**Determination of the biaxial strain in the (0001) plane at which Si7Ge4C3 (R3m) reaches a target volume per atom**

This search determines the biaxial strain in the (0001) plane that brings the volume per atom of Si7Ge4C3 (R3m) to 15.79 Å³, within 0.03 Å³. Calculations use PET-OMat-S and are performed in UPET. Runs are available only at the following settings: -3, -2, -1 and 0 %.

At 0 %, the calculated value is 16.36 Å³. Because stretching a crystal usually gives it more volume, and the value obtained so far is too high, the search moves to −1 %. This run gives 16.15 Å³. From a linear estimate the target lies at about −2.7 %. At −3 %, the nearest available setting, the value is 15.78 Å³. This is within the tolerance, and the search ends.

The following table lists the runs above in the order in which they were made.

| strain (%) | volume per atom (Å³) |
|---|---|
| 0 | 16.36 |
| −1 | 16.15 |
| −3 | 15.78 |